The question here is at which pressure the mean nearest-neighbour distance of SnO2 (rutile) reaches 2.038 Å, within 0.003 Å. We answer it with MACE-MPA-0+D3(BJ) calculations in MACE 0.3.16. The settings we can run are 0, 4, 8 and 12 GPa, and those are the only ones available to us.

We begin at 0 GPa, which gives 2.074 Å.
Here the physics tells us where to go: pressure usually brings the atoms closer together. Our value is too high, so we step to 8 GPa and get 2.037 Å.
That falls within the tolerance, so we are done.